Which biaxial strain in the (010) plane gives MnSiN2 (Pna2_1) the effective electron mass we want

What biaxial strain in the (010) plane puts the effective electron mass of MnSiN2 (Pna2_1) at 3.59 mₑ? Within 0.02 mₑ is good enough. We try settings one by one with PBEsol in VASP 6.6.1. Runs are possible at -1, -0.5, 0, +0.5 and +1 %. That's the full list.

Start with 0 %. It comes out at 3.45 mₑ. We're below the target. Which way to move? One run can't say. So we try -1 %, and get 3.69 mₑ. Put a straight line through those two points. The target sits at roughly -0.58 %. We run -0.5 %, the nearest setting, and get 3.59 mₑ. That is inside the tolerance. We end the search after three runs.